This page records a search for the share of Te replaced by S that brings the volume per atom of Bi2Sb2Te3Se3 (Cm) to 26.9 Å³ (tolerance 0.1 Å³), using PBE+D3(BJ) as implemented in VASP 6.6.1. Calculations are available only at 0, 16.7, 66.7, 83.3 and 100 %.

The search begins at 83.3 %, where the result is 26.6 Å³.

This is below the target. Since a single run does not show which direction to take, a second run is made at 66.7 %, giving 27.3 Å³.

Neither 66.7 % nor 83.3 %, the two neighbouring settings whose results enclose 26.9 Å³, comes within the tolerance. The nearer result belongs to 83.3 % and amounts to 26.6 Å³. A linear estimate between the two points gives about 76 % for the target.